It is to be determined at which strain along [100] under uniaxial stress a density of 10.758 g/cm³ ± 0.009 g/cm³ is obtained for ZrHfN2 (P4/mmm). PBEsol calculations are run in GPAW for this. Runs may be carried out at -2, -1, 0, +1 and +2 %, and at no other settings.

A first run at 0 % gives 10.671 g/cm³.

It is known that stretching a crystal usually lowers its density. With the current value too low, the search was therefore moved to −1 %, which gave 10.717 g/cm³.

Linear estimation from the last two runs points to about −1.9 %, so −2 % is used as the nearest setting. This yields 10.764 g/cm³.

The target of 10.758 g/cm³ is reached within the tolerance. No further settings were tried.

The table below lists every run described above, in the order in which it was performed.

| strain (%) | density (g/cm³) |
|---|---|
| 0 | 10.671 |
| −1 | 10.717 |
| −2 | 10.764 |